The mean nearest-neighbour distance of ZrHfCo4Si4 (C2/m) is to be brought to 2.328 Å, within 0.002 Å, by choosing the biaxial strain in the (001) plane. Each run is a PBEsol calculation in GPAW 26.7.0. We may carry out runs at -2.4, -1.6, -0.8 and 0 % and at no intermediate or additional settings.

Run 1 at 0 %: 2.350 Å. So far the result is too high, and stretching a crystal usually moves its atoms apart. This points to −1.6 %, where we obtain 2.328 Å. That is close enough to the target, so we stop here.